## Finding the share of N replaced by As at which AlGaIn2N4 (Pm) reaches a target volume per atom

For AlGaIn2N4 (Pm), the aim is to find the share of N replaced by As at which the volume per atom comes to 19.2 Å³, within 0.7 Å³, using PBE calculations in VASP. Only the settings 0, 25, 50, 75 and 100 % were available for the runs.

With 100 % as the first setting, the result is 26.6 Å³. A value that is too high at an end of the range leaves just one direction to go. So the search moves to 75 %. This run gives 22.7 Å³. According to a linear estimate from the last two runs, the target lies near 53 %. The closest available setting, 50 %, gives 19.2 Å³. This is within the tolerance, so the search ends here.